**W2SeS3 (P3m1): biaxial strain in the (0001) plane needed for a given minimum direct gap**

Goal: find the biaxial strain in the (0001) plane at which the minimum direct gap of W2SeS3 (P3m1) reaches 1.276 eV, within 0.030 eV. Calculated with PBE+D3(BJ) in VASP. Settings are limited to -2.4, -1.2, 0, +1.2 and +2.4 %. Other values cannot be run.

At 0 % the value is 1.448 eV. Too high. One run does not show which way to go. Second run at -2.4 %: 1.820 eV. A line through the last two points hits the target near +1.1 %. Closest option is +1.2 %. Got 1.281 eV. Target met. +1.2 % gives 1.281 eV. Total: three runs.